## Finding the biaxial strain in the (001) plane that sets the mean nearest-neighbour distance of AuSn2 (Pbca)

Which biaxial strain in the (001) plane brings the mean nearest-neighbour distance of AuSn2 (Pbca) to 2.803 Å? We accept results within 0.002 Å. Each run is done with VASP at the PBE level. The list of possible settings is fixed: -1.5, -0.75, 0, +0.75 and +1.5 %. Runs at other settings are not possible.

The search begins at 0 %, with a result of 2.792 Å. The last result is too low. The relevant physics is that stretching a crystal usually moves its atoms apart. +0.75 % lies on the side this suggests. Its result is 2.803 Å. This matches 2.803 Å within the tolerance. No further runs are needed.